**Finding the biaxial strain in its plane at which TiSnSe4 (single layer) has a given work function**

Exercise: at which biaxial strain in its plane does the work function of TiSnSe4 (single layer) reach 5.90 eV, within 0.01 eV? We answer this with calculations using PBE in Quantum ESPRESSO. The atomic positions and cells had already been relaxed with PBEsol. The allowed settings are 0, +0.8, +1.6 and +3.2 %. We cannot run a calculation at any other setting.

First, a run at 0 %. This gives 5.69 eV. Since the first run sits at the end of the range and gives a value that is too low, only one direction is open. We try +1.6 %. This gives 5.81 eV.

Fit a straight line to the last two points. The target falls at about +2.80 %. So the next run is at +3.2 %. It gives 5.90 eV. The result lies within the tolerance. We are done after three runs.